This section searches 12 aluminium-doped crystals for one with a substitution energy of 0.661 eV within 0.100 eV. Each candidate's substitution energy is calculated in turn with PET-MAD-S 1.6, using UPET 0.3.1. Earlier calculations give the following values of distance to the site's neighbours for the candidates.

<table>
<tr><th>candidate</th><th>crystal structure</th><th>defect</th><th>mean distance to neighbours (Å)</th></tr>
<tr><td>GeO2</td><td>P4_2/mnm</td><td>Al-doped, cell of 24 atoms</td><td>1.89</td></tr>
<tr><td>Ge</td><td>P6_3/mmc</td><td>Al-doped, cell of 32 atoms</td><td>2.44</td></tr>
<tr><td>ZnSnAsP</td><td>Pmm2</td><td>Al-doped, cell of 32 atoms</td><td>2.44</td></tr>
<tr><td>Cu3AuSn4</td><td>P2/m</td><td>Al-doped, cell of 32 atoms</td><td>2.65</td></tr>
<tr><td>RuO2</td><td>P4_2/mnm</td><td>Al-doped, cell of 24 atoms</td><td>1.91</td></tr>
<tr><td>Ge5C</td><td>I-4m2</td><td>Al-doped, cell of 30 atoms</td><td>2.50</td></tr>
<tr><td>YNi2Si2</td><td>I4/mmm</td><td>Al-doped, cell of 25 atoms</td><td>2.39</td></tr>
<tr><td>HgZnTe2</td><td>R3m</td><td>Al-doped, cell of 28 atoms</td><td>2.68</td></tr>
<tr><td>TaSi2</td><td>P6_222</td><td>Al-doped, cell of 27 atoms</td><td>2.85</td></tr>
<tr><td>SiGe3</td><td>R3m</td><td>Al-doped, cell of 64 atoms</td><td>2.44</td></tr>
<tr><td>Cr3Si</td><td>Pm-3n</td><td>Al-doped, cell of 32 atoms</td><td>2.54</td></tr>
<tr><td>MgGa3</td><td>P6_3/mmc</td><td>Al-doped, cell of 24 atoms</td><td>2.89</td></tr>
</table>

Earlier results for aluminium-doped crystals show that those with a larger distance to the site's neighbours mostly have a higher substitution energy, and this guides the choice of candidates.

First to be calculated is Al-doped RuO2, with a substitution energy of -4.324 eV. The result lies below the target. The next choice, Al-doped TaSi2, has a larger distance to the site's neighbours of 2.85 Å and gives 0.131 eV. The value falls short of the target, so the next candidate should have a larger distance to the site's neighbours. Al-doped MgGa3, at 2.89 Å, gives 0.652 eV. This meets the target of 0.661 eV to within tolerance, and the search among the crystals ends.